**Tuning the band gap of GaIn3Se4 (P3m1) by biaxial strain in the (10-10) plane**

At which biaxial strain in the (10-10) plane does GaIn3Se4 (P3m1) have a band gap of 0.21 eV, within 0.01 eV? This is determined with PBE+D3(BJ) calculations in CP2K 2026.2. The answer must come from runs at -2, -1, 0, +1 and +2 %, since these are the only settings that can be computed.

At 0 %, the result is 0.23 eV.

The value is above target. To find the direction, the next run is at +1 %: 0.26 eV.

A straight-line estimate gives about −0.7 %. The nearest setting, −1 %, yields 0.21 eV.

With this result inside the tolerance, the search ends. It took three runs.